SnSeS (P3m1): setting the maximum zone-centre phonon frequency without LO shift by biaxial strain in the (0001) plane

The question is which biaxial strain in the (0001) plane brings the maximum zone-centre phonon frequency without LO shift of SnSeS (P3m1) to 313.73 cm⁻¹, within 1.00 cm⁻¹. Calculations with PET-MAD-S 1.6+D3(BJ) in UPET 0.3.1 answer it. The set of possible settings is limited to -1.5, -0.75, 0, +0.75 and +1.5 %.

The first run, at 0 %, gives 322.70 cm⁻¹. The value is too high, and one run gives no direction. So the next run is at −1.5 %. It gives 334.09 cm⁻¹. A straight line through the last two results points to roughly +1.18 %. The next run uses +1.5 %, the nearest setting. It yields 314.11 cm⁻¹. The value falls inside the tolerance. The search took three runs in all.